Using PBEsol in Quantum ESPRESSO, we look for the strain along [11-20] under uniaxial stress at which MgZnCd2S4 (P3m1) reaches a mean nearest-neighbour distance of 2.4094 Å, allowing a deviation of 0.0005 Å. It is worth keeping in mind that the runs are limited to a fixed set of settings, namely -3.6, -2.4, -1.2 and 0 %.

The search begins at 0 %, where the value is 2.4195 Å. As stretching a crystal usually moves its atoms apart, and the present value is too high, the search moves towards −2.4 %. With this setting we obtain 2.4129 Å.

A straight line through the last two runs reaches the target at about −3.7 %. The nearest setting available is −3.6 %, which gives 2.4096 Å. With this value inside the tolerance, the search is complete after three runs.